This entry seeks the thickness of a film with (10-11) faces at which Cu (hcp) has a work function of 4.625 eV. A deviation of 0.006 eV is accepted. The runs use PBE in GPAW. Only the settings 3.9, 5.9, 7.9 and 9.8 Å are available for runs.

At 5.9 Å the result is 4.647 eV.

The value is too high. One run gives no direction. The second run, at 9.8 Å, yields 4.585 eV.

The target lies between the results at 5.9 Å and 9.8 Å. The next run is at 7.9 Å, between the two. It gives 4.625 eV.

This value counts as a match for the target of 4.625 eV. The search ends here.